At what biaxial strain in the (0001) plane does the minimum direct gap of LuAl2BiO6 (R3) come to 2.959 eV (within 0.020 eV)? To find out, we ran PBE calculations in VASP. The available settings are -2.4, -1.2, 0, +1.2 and +2.4 %, and no others can be run.

Our first run is at 0 %, with a result of 3.067 eV. That is too high, and from one run we cannot tell which way to go, so the second run is at +1.2 %. It gives 2.969 eV. With that, the result is inside the tolerance and no further runs are needed.